A target effective electron mass among crystals of three elements

The task is to find which of 8 crystals of three elements has an effective electron mass of 0.113 mₑ, within 0.020 mₑ. The effective electron mass is calculated for one candidate at a time with LDA in VASP. The following table lists the band gap for each candidate, taken from earlier calculations.

```
candidate         structure  band gap (eV)
GaIn3O6                  R3            1.5
ZnCd6S7               I-4m2            1.0
YGaN2              I4_1/amd            1.5
LiScO2             P6_3/mmc            3.8
CaTiO3     cubic perovskite            1.8
SiGeO4                   C2            4.4
BAsO4                   I-4            4.5
BaZrO3     cubic perovskite            3.1
```

The choice of candidate follows a trend from earlier results for crystals of three elements: where the band gap is larger, the effective electron mass is mostly larger as well.

The search starts with BAsO4, which gives 0.651 mₑ. The result is too high, so the next candidate has a smaller band gap: ZnCd6S7, with 1.0 eV. It gives 0.115 mₑ. The result is close enough to the target, and the search stops at this crystal.